Question: which strain along [1-100] under uniaxial stress gives Co3Si (P6_3/mmc) a uniaxial stress of −12.96 GPa, within 1.00 GPa? It is answered by runs with r2SCAN+rVV10 in the unnamed code. At settings other than -3, -1.5, +1.5 and +3 %, no runs are possible.

To begin, +1.5 % is tried, giving 5.87 GPa. So far the result is too high, and more stretching needs more tensile stress. This points to −3 % as the next setting. It gives −12.98 GPa. This is within the tolerance, so the search ends here.